Question: which biaxial strain in the (110) plane brings the minimum direct gap of Al2Ga3InP6 (P-4m2) to 1.24 eV, within 0.01 eV? Method: PBEsol in VASP. No setting other than -3, -2, -1 and 0 % is open for a run.

The first calculation is done at 0 %. It gives 1.33 eV. The first run sat at the edge of the available settings. It came out too high. Settings on only one side are left to try. The run with −2 % gives 1.14 eV. By a straight line through the last two results, the target lies at about −0.9 %. −1 % is the nearest setting that can be used. It gives 1.24 eV. The search ends here, after three runs. The result is within the tolerance.